This page follows a search among 14 crystals of space group P4/nmm for a volume per atom of 16.09 Å³, within 0.50 Å³. Each candidate gets its own PBE+U calculation in VASP. For each candidate we already know the mean atomic mass, as listed below.

\begin{tabular}{lr}
\hline
candidate & mean atomic mass (u) \\
\hline
CsRbFe2F8 & 40 \\
GdPt2P2 & 122 \\
LiFe2BiO4 & 49 \\
GdPdPtAs2 & 122 \\
LaMgCrO4 & 40 \\
NaCo2SbO4 & 41 \\
GdGa2Au2 & 138 \\
EuPd2Bi2 & 157 \\
EuZn2Sn2 & 104 \\
GdGa2Pt2 & 137 \\
EuAl2Au2 & 120 \\
EuPt2Bi2 & 192 \\
EuNi2Bi2 & 137 \\
CsKNi2F8 & 37 \\
\hline
\end{tabular}

Among crystals of space group P4/nmm, a higher mean atomic mass mostly goes with a larger volume per atom, according to earlier results. This guides which candidate we try.

1. First comes EuPd2Bi2, with a result of 26.02 Å³.
2. Since the value is too high, we try CsRbFe2F8, which has a lower mean atomic mass (40 u). It gives 16.71 Å³.
3. Too high, so we pick CsKNi2F8, with a lower mean atomic mass of 37 u, and get 15.84 Å³.

That makes this crystal the one we want, and we stop here.